Aim: among 12 crystals of space group I-4m2, find one with a minimum direct gap of 0.286 eV (tolerance 0.040 eV). Each candidate is calculated in turn with LDA, using CP2K.

From previous calculations, the volume per atom of each candidate is as follows.

| candidate | volume per atom (Å³) |
|---|---|
| Hg3Pb2S5 | 27.772 |
| Cd3SeS2 | 25.412 |
| AlIn2AsP2 | 23.936 |
| AlGa2AsP2 | 20.612 |
| ZrGeO4 | 12.100 |
| Zn5TeSe2S2 | 21.539 |
| AlGa2P2N | 16.626 |
| AlIn2As3 | 25.710 |
| Ga2InP3 | 21.358 |
| Hg3Pb2Te5 | 37.730 |
| Hg3Pb2Se5 | 31.308 |
| ScVSi2O8 | 9.589 |

Earlier results for crystals of space group I-4m2 show that those with a larger volume per atom mostly have a smaller minimum direct gap. Used this to choose the next candidate.

1. First candidate: AlIn2AsP2, minimum direct gap 0.841 eV.
2. That is above the target. Moved to a larger volume per atom with Hg3Pb2S5, at 27.772 Å³. Result: 0.486 eV.
3. The last two results, joined by a straight line, meet the target at a volume per atom of about 29.933 Å³. Of the remaining crystals, Hg3Pb2Se5 (31.308 Å³) is closest. It gives 0.319 eV.

This is the crystal sought (target 0.286 eV). Search stopped after three runs.